### Adjusting the shear strain between [11-20] and [1-100] to set the minimum direct gap of Zn2TeSe (P3m1)

Let us ask at what shear strain between [11-20] and [1-100] the minimum direct gap of Zn2TeSe (P3m1) equals 0.367 eV, allowing a tolerance of 0.006 eV. The answer comes from calculations with PBE, made in GPAW. Only a discrete set of settings can be examined here, namely 0, +1.5, +3 and +4.5 %.

Starting at +1.5 %, we find 0.415 eV.

Too high, then. To learn which way the value moves, a second run is made at +3 %, yielding 0.371 eV.

With this result inside the tolerance, the search is complete. It took two runs.